Runs with LDA in FLEUR are used to pin down the biaxial strain in the (0001) plane at which the band gap of BP (P6_3/mmc) equals 0.579 eV, to within 0.005 eV. These runs used structures relaxed previously with r2SCAN+rVV10. Worth bearing in mind that runs are limited to -1.5, -0.75, 0, +0.75 and +1.5 %.

At 0 % the calculation returns 0.588 eV. Too high so far. A second run at +1.5 % is needed to see which way to move. Result: 0.631 eV. That step made things worse, and the next run goes the other way, to -1.5 %. Result: 0.538 eV. Since the results at -1.5 % and 0 % bracket the target, we try -0.75 %, which lies between them, and get 0.563 eV. Closing this one unmatched. 0 % is the closest result (0.588 eV), but like its neighbour it sits outside the tolerance. Since 0.579 eV lies between the results for -0.75 % and 0 %, a straight-line estimate puts it at about -0.27 %.